We search among 9 crystals of space group P4/mmm for one whose density equals 4.6 g/cm³ to within 0.3 g/cm³. Each candidate is calculated in turn, using BLYP in VASP. Below, the candidates are listed together with their mean atomic mass, which is already known.

| candidate | mean atomic mass (u) |
|---|---|
| MgTe2 | 93.2 |
| TiAs | 61.4 |
| FePt | 125.5 |
| TiO | 31.9 |
| MgSi | 26.2 |
| TiPd | 77.1 |
| Al2Cu | 39.2 |
| NbRh | 97.9 |
| ZrB | 51.0 |

For crystals of space group P4/mmm, earlier results suggest that the mean atomic mass and the density tend to rise together: a higher mean atomic mass mostly comes with a higher density. This guides the choice of candidates.

1. Taking FePt first, we obtain 14.0 g/cm³.
2. Being above the target, the result points toward a lower mean atomic mass, so we calculate Al2Cu (39.2 u) and find 3.8 g/cm³.
3. A linear estimate from the last two results places the target at a mean atomic mass of roughly 46.0 u. Among those left, ZrB, with 51.0 u, is nearest, and its result is 4.7 g/cm³.

With that, the search is over, since this crystal matches the target within the tolerance after three runs.